The aim is to find the strain along [010] under uniaxial stress at which the mean nearest-neighbour distance of Si2Ge3PbN8 (Pm) reaches 1.8094 Å, within 0.0007 Å. This is determined from PBE calculations in VASP. No runs can be made at settings other than -3.6, -2.4, -1.2 and 0 %.

The first run, at -3.6 %, gives 1.8076 Å.
The next run uses -2.4 % and gives 1.8109 Å. It was chosen because the value so far is too low and stretching a crystal usually moves its atoms apart.
The results for -3.6 % and -2.4 % enclose 1.8094 Å, yet both fall outside the tolerance, and these two settings are neighbours. The best available result is therefore 1.8109 Å, from -2.4 %. On a straight line between the two, the target is reached at about -2.9 %.